Looking for the shear strain between [11-20] and [1-100] that gives SnSe2 (CdI2 type) the wanted mean nearest-neighbour distance

Task: tune the shear strain between [11-20] and [1-100] until SnSe2 (CdI2 type) has a mean nearest-neighbour distance of 2.680 Å, within 0.002 Å. All runs are MACE-MPA-0+D3(BJ) in MACE. The available settings are limited to 0, +2.25, +4.5 and +6.75 %, and the answer must be sought among these.

First run at 0 %: 2.722 Å. Since the first run already used an extreme setting and its value was too high, the search can only move one way. +2.25 % is next and gives 2.708 Å. The linear estimate says about +6.8 %. We ran the nearest available setting, +6.75 %, and got 2.680 Å. That matches 2.680 Å within the tolerance. Search finished.